Which biaxial strain in the (001) plane gives TiO2 (P4_2/mnm) a maximum zone-centre phonon frequency without LO shift of 782 cm⁻¹, to within 3 cm⁻¹? PBEsol runs in VASP settle this. Runs are possible only at the following settings: -1.5, -0.75, 0, +0.75 and +1.5 %.

First run: 0 %, giving 794 cm⁻¹.

This is too high, and one run does not show which way to go. A second run at +1.5 % gives 767 cm⁻¹.

Drawing a straight line through the last two results puts the target near +0.67 %. The run at +0.75 %, the nearest setting, gives 780 cm⁻¹.

The target 782 cm⁻¹ is met within the tolerance, and the search ends.